Calculations with r2SCAN in VASP 6.6.1 are used to determine the biaxial strain in its plane at which Nb2PdSe3S3 (single layer) reaches a film height of 3.46 Å, allowing a deviation of 0.01 Å. Calculations are available only at 0, +1.2, +2.4 and +4.8 %, so the answer can be given only in terms of these settings.

Starting at 0 %, the first run returns 3.51 Å.
With the first run at one end of the range producing a value that was too high, only settings lying on one side were left to examine. Of these, +2.4 % came next, and the result was 3.41 Å.
A straight line through the last two runs reaches the target at about +1.2 %. The nearest available setting is +1.2 %, which gives 3.46 Å.
With this value inside the tolerance, the search is complete, having taken three runs in total.